## Searching crystals that contain chlorine for a given band gap

Using PBE in Elk 10.4.9, we go through 11 crystals that contain chlorine one at a time, looking for a band gap of 4.224 eV within 0.200 eV. Before these calculations, the crystal structures were relaxed with a different method, r2SCAN. The table below gives the mean atomic mass of each candidate, which is known beforehand.

```
candidate         structure  mean atomic mass (u)
In2ICl               P4/mmm                  98.0
NaCl              rock salt                  29.2
CaCl2                  Pnnm                  37.0
LiCl              rock salt                  21.2
CsPbBrCl2            P4/mmm                  98.2
CsPbCl3    cubic perovskite                  89.3
K2ICl                P4/mmm                  60.1
AgCl              rock salt                  71.7
Ag2BrCl               P-4m2                  82.8
RbCl              rock salt                  60.5
CsCl              rock salt                  84.2
```

For crystals that contain chlorine, earlier results suggest a simple rule: a higher mean atomic mass mostly means a smaller band gap. We follow it here. First up is CsPbCl3, with a band gap of 2.084 eV. The value is too low. Going to a lower mean atomic mass, the next candidate is K2ICl at 60.1 u, giving 4.298 eV. So K2ICl is our crystal, at 4.298 eV, found after two runs.